# Finding the pressure that gives Na2Te (antifluorite) a chosen band gap

We want the pressure at which Na2Te (antifluorite) has a band gap of 2.36 eV, within 0.03 eV. To find it, runs are made with PBEsol in FLEUR. Only the settings 0, 1.5, 3, 4.5 and 6 GPa are available for calculation.

At 0 GPa, the starting point, the result is 2.03 eV. With the first run already at an end of the range and its value too low, there was just one direction left to go. Moving that way to 3 GPa gave 2.34 eV. The result falls within the tolerance, so no further runs are needed. In all, two runs were made.